I looked for the biaxial strain in the (0001) plane at which AlGa2In3P6 (P31m) has a mean nearest-neighbour distance of 2.449 Å, allowing 0.002 Å either way, and used GFN1-xTB in tblite 0.8.0 for every run. The settings are limited to -2, -1, 0, +1 and +2 %, so any run has to use one of them.

At 0 %, the first run gave 2.435 Å. The value so far is too low. Since stretching a crystal usually moves its atoms apart, I moved to +2 %, which gave 2.452 Å. The runs at 0 % and +2 % bracket the target. I tried +1 %, in between, and got 2.444 Å. No setting met the tolerance. The target of 2.449 Å lies between the results for +1 % and +2 %, which are neighbouring settings, but neither result is close enough. The closer of the two is +2 %, at 2.452 Å. A straight line between the two results reaches the target at about +1.6 %.